This memo reports a search among 11 indium-doped crystals for one with a substitution energy of 1.64 eV, to within 0.07 eV. Candidates are calculated one after another with MACE-MPA-0 using MACE.

For each candidate, the change in volume per atom is already known from earlier calculations:

```
candidate   crystal structure                                                               defect  change in volume (%)
BeAu                    P2_13                                           In-doped, cell of 32 atoms                  1.14
Ga6Sb2AsP3                 C2                                           In-doped, cell of 36 atoms                  1.38
AlCuSi2N4                 I-4                                           In-doped, cell of 32 atoms                  2.75
Ge2SiN4                spinel                                           In-doped, cell of 28 atoms                  2.92
AuSn2                    Pbca                                           In-doped, cell of 24 atoms                  0.00
CuAuSnBi                 P3m1                                           In-doped, cell of 36 atoms                 -0.16
PdIr2                  I4/mmm  In-doped, −0.8% biaxial strain in the (001) plane, cell of 27 atoms                  0.81
Ge3N4                   Fd-3m                                           In-doped, cell of 28 atoms                  2.85
TaSiC2                 P6_3mc                                           In-doped, cell of 32 atoms                  1.36
CoNiSi4                  R-3m                                           In-doped, cell of 24 atoms                  2.64
ScAl2GaO6                  R3                                           In-doped, cell of 40 atoms                  1.62
```

For indium-doped crystals, earlier results link a larger change in volume per atom to a higher substitution energy in most cases. The choice of candidates follows that trend. A first calculation for In-doped ScAl2GaO6 returns 1.03 eV. Too low. Moving to a larger change in volume per atom, the next candidate is In-doped CoNiSi4 (2.64 %), which gives 1.58 eV. Since this crystal fits, the search stops after two runs.